**Adjustment of strain along [11-20] under uniaxial stress to obtain a given minimum direct gap in Mg2ZrTiS6 (R3)**

The search described here concerns the strain along [11-20] under uniaxial stress at which the minimum direct gap of Mg2ZrTiS6 (R3) attains 1.310 eV, allowing a deviation of 0.007 eV. It relies on calculations with PBE, run in the unnamed code. Only the settings -3, -2, -1 and 0 % are accessible to calculation.

At 0 %, the first run produces a value of 1.387 eV. At the limit of the range the value obtained was higher than required. The search therefore moves inward to −2 %, for which the calculation gives 1.307 eV. The target is thereby reached within the tolerance, and the search closes after two runs.